### Searching among crystals that contain selenium for a given formation energy

Among 9 crystals that contain selenium, the aim was to find one with a formation energy of -0.2016 eV/atom, within 0.0300 eV/atom. Each candidate was calculated separately with LDA in GPAW. The mean atomic mass of each candidate was already known and is listed in the following table.

```
candidate,structure,mean atomic mass (u)
TlSe,I4/mcm,142
SrCu2Se2,I4/mmm,75
LiGaSeS,I2_12_12_1,47
Ga2TeSe,P-6m2,87
LiAgSe,half-Heusler,65
LiPSe2,Cm,49
Mg4TeSeS2,P3m1,46
HgSe,P6_3/mmc,140
In2SeS,P-6m2,85
```

Among crystals that contain selenium, a higher mean atomic mass had mostly come with a higher formation energy in earlier results, so this trend was followed when picking candidates. The first candidate was SrCu2Se2, with a calculated formation energy of -0.8546 eV/atom. This was too low, so a crystal with a higher mean atomic mass was chosen next: HgSe, whose mean atomic mass was 140 u. It gave -0.1088 eV/atom. The value was too high. The next candidate therefore had a lower mean atomic mass: Ga2TeSe, with 87 u, which gave -0.4026 eV/atom. The search was stopped because no untried candidate had a mean atomic mass between 87 u and 140 u, which was the range where the results and the search rule placed the wanted crystal. The nearest value found was -0.1088 eV/atom, for HgSe.